Which of 13 crystals of three elements has a minimum direct gap of 5.00 eV, within 0.20 eV? I calculate the minimum direct gap candidate by candidate with PBE+D3(BJ) in CP2K. From earlier calculations I already have the formation energy for every candidate:

| candidate | structure | formation energy (eV/atom) |
|---|---|---|
| Mg2SnBr6 | C2/m | -1.432 |
| LiAgTe | half-Heusler | -0.516 |
| MgB2Cl8 | P-3m1 | -1.074 |
| LiHO | P4/nmm | -1.608 |
| LiAlS2 | R3m | -1.261 |
| Ca2Sb2Te5 | P-3m1 | -0.783 |
| ZnHgCl4 | P-4m2 | -0.964 |
| Ca2TeSe | P4/mmm | -1.913 |
| SiGeO4 | C2 | -2.102 |
| LaInTe3 | P3m1 | -0.848 |
| Cs5RbCl6 | P-3m1 | -2.164 |
| Cs3GaCl6 | Fm-3m | -1.786 |
| Cd3Te2Se | P3m1 | -0.405 |

Guide for the search: among crystals of three elements, earlier results show that a higher formation energy mostly comes with a smaller minimum direct gap.

My first calculation is for LiHO. It gives 4.35 eV. Too low. The next candidate has a lower formation energy: Cs3GaCl6 (-1.786 eV/atom). The result is 3.59 eV. For Cs3GaCl6, the value went the wrong way, contrary to the rule of thumb, so the formation energy does not decide everything. I go on. With the result below the target, I go to a lower formation energy and calculate Cs5RbCl6 (-2.164 eV/atom). It gives 4.90 eV. The result is close enough to 5.00 eV, so this crystal is my answer.